# Which of the crystals of space group I-42d has the wanted density

There are 13 crystals of space group I-42d to choose from. We look for one with a density of 3.7 g/cm³, within 0.1 g/cm³, calculating one candidate at a time with SG4 in VASP. The table below lists the mean atomic masses of the candidates, which are already known.

| candidate | mean atomic mass (u) |
|---|---|
| CuSiP2 | 38 |
| Cd2GeO4 | 52 |
| MgGeBi2 | 129 |
| MgGeP2 | 40 |
| MgGeN2 | 31 |
| CdPbP2 | 95 |
| MgGeSb2 | 85 |
| Mg2GeO4 | 26 |
| CdPbAs2 | 117 |
| SiO2 | 20 |
| ScCuSe2 | 67 |
| InCuSe2 | 84 |
| ZnSnP2 | 62 |

Among crystals of space group I-42d, a higher mean atomic mass has mostly gone with a higher density in earlier results. The search uses this to choose among the candidates.

1. The first candidate is CdPbP2. Its density comes out as 6.0 g/cm³.
2. Too high a result points to a crystal with a lower mean atomic mass. The choice is CuSiP2, with 38 u. It yields 3.7 g/cm³.

The result falls within the tolerance around the target. This crystal is therefore the one looked for, found after two runs.